## Which pressure gives PbTe (rock salt) the wanted volume per atom

The task was to set the pressure so that PbTe (rock salt) had a volume per atom of 33.4 Å³, within 0.1 Å³. Calculations with r2SCAN in VASP 6.6.1 answered it. The available settings were 0, 0.5, 1 and 2 GPa. No others could be used.

A first run at 0 GPa came out at 34.9 Å³. We had a value that was too high. The physics was clear: pressure lowers the volume per atom. So 1 GPa came next. Its result was 34.1 Å³. We drew a straight line through the last two results. It hit the target near 1.88 GPa. We ran the closest setting, 2 GPa, and got 33.4 Å³. This lay within the tolerance of the target, so we stopped.

The table shows each run in turn, from the first to the last.

\begin{tabular}{lr}
\hline
pressure (GPa) & volume per atom (Å³) \\
\hline
0 & 34.9 \\
1 & 34.1 \\
2 & 33.4 \\
\hline
\end{tabular}